Finding the share of Co replaced by Zn that gives CoBr2 (single layer) the net spin moment per atom we want

Here we're looking for the share of Co replaced by Zn that gives CoBr2 (single layer) a net spin moment per atom of 0.2 μB, within 0.1 μB. The calculations are done with LDA in GPAW. The atomic positions and cells were relaxed with r2SCAN first. We can only run it at 0, 25, 50 and 75 %, so those are the settings to pick from.

The first run, at 0 %, gives 1.0 μB. Here the first run already used the outermost setting and landed too high. With only one side left to try, we take 50 %, and the result is 0.5 μB. If you draw a straight line through the last two points, it reaches the target near 80 %. So we go to 75 %, the closest available, and get 0.2 μB. This result meets the target within the tolerance, and with three runs made, we're finished.